Suppose we need the lattice parameter a of Mg4AsCl5 (P-62m) to be 7.40 Å, within 0.01 Å. Calculations with LDA in SIESTA tell us which share of Cl replaced by Br achieves this. Calculations are available only at the following settings: 0, 60, 80 and 100 %.

We begin at 80 % and obtain 7.54 Å. This is too high, and from one run alone we cannot tell which way to go. A second run at 100 % gives 7.69 Å. Following a straight line through the previous two results leads to about 61 %, so the next run is at 60 %. It gives 7.40 Å. This is close enough to 7.40 Å to end the search, which took three runs in total.